The question is which pressure gives BaClF (P4/nmm) an elastic constant C33 of 99.86 GPa, to within 2.00 GPa, and it is answered by PET-OMAD-S calculations in UPET 0.3.1. Here the available settings are 0, 1.5, 3 and 6 GPa, and results exist for no others.

The first run, at 1.5 GPa, gives 73.02 GPa. That lies below the target. To learn which way to move, we add a run at 3 GPa, which gives 83.72 GPa. On a straight line through the last two points, the target lies at about 5.3 GPa. The closest setting we can use is 6 GPa, and there the result is 100.76 GPa. The result agrees with 99.86 GPa to within the tolerance, and no further runs are needed.

In order of execution, the runs just described are summarised below.

```
pressure (GPa)  C33 (GPa)
1.5                 73.02
3                   83.72
6                  100.76
```